The target is a volume per atom of 24.423 Å³ for CdAuSn2 (P-3m1), within 0.060 Å³. To find the biaxial strain in the (10-10) plane that gives it, runs with PBEsol in VASP were made. Runs are restricted to -3, -1.5, 0, +1.5 and +3 %, and no intermediate settings can be computed.

A first run at -3 % results in 23.959 Å³. Because stretching a crystal usually gives it more volume, a value that is too low calls for a move toward 0 %. The run there gives 24.461 Å³. That is close enough to 24.423 Å³, so the search stops after two runs. By interpolation, the value of exactly 24.423 Å³ corresponds to about -0.23 %.